## The minimum direct gap of crystals that contain magnesium: looking for a match

Here, 12 crystals that contain magnesium are candidates for a minimum direct gap of 2.9 eV, with a tolerance of 0.1 eV. Their minimum direct gaps are calculated singly with PBEsol, run in GPAW 26.7.0, until one fits.

Each candidate's mean nearest-neighbour distance is known from earlier work of this kind and is shown in the following table.

\begin{tabular}{lrr}
\hline
candidate & structure & mean nearest-neighbour distance (Å) \\
\hline
MgZnMo2O8 & P2 & 1.8501 \\
NaMgHI2 & P2/m & 2.6366 \\
Mg4ZnHgO6 & P-3m1 & 2.1385 \\
MgCd3Se2S2 & Amm2 & 2.5217 \\
MgTa2O6 & P4\_2/mnm & 1.9921 \\
NaLaMg4Bi4 & P2/m & 2.9901 \\
MgI2 & P6\_3/mmc & 2.8295 \\
MgInS2I & P2/m & 2.5668 \\
Mg3CdSe3S & R3m & 2.5126 \\
MgZnSe2 & P-4m2 & 2.4817 \\
Mg3SbP & P3m1 & 2.6950 \\
Mg3Cd4Te6Se & Cm & 2.7353 \\
\hline
\end{tabular}

The choice of candidates is guided by a trend seen in earlier results for crystals that contain magnesium, in which a larger mean nearest-neighbour distance is mostly accompanied by a smaller minimum direct gap.

The first calculation, for Mg3Cd4Te6Se, yields 1.2 eV. The result falls short of the target, and the search turns to a smaller mean nearest-neighbour distance. The choice is MgTa2O6, at 1.9921 Å, which yields 2.9 eV. At 2.9 eV, the value for MgTa2O6 satisfies the requirement, after two runs in all.